The mean nearest-neighbour distance of La2Zr2O7 (Fd-3m) as a function of strain along [001] under uniaxial stress

At which strain along [001] under uniaxial stress does La2Zr2O7 (Fd-3m) reach a mean nearest-neighbour distance of 2.184 Å, within 0.001 Å? We answer this with PBE calculations in CP2K. Any run has to use one of 0, +1.5, +3 and +4.5 %.

Starting at 0 %, the calculation yields 2.181 Å. The value so far is too low. Since stretching a crystal usually moves its atoms apart, the next run uses +3 %, which gives 2.187 Å. Linearly, the last two runs point to about +1.5 %. Running at +1.5 %, the nearest available, yields 2.184 Å. Since this falls within the tolerance, no further run is needed.

All runs, in the sequence in which they were carried out, are collected here.

| strain (%) | mean nearest-neighbour distance (Å) |
|---|---|
| 0 | 2.181 |
| 3 | 2.187 |
| 1.5 | 2.184 |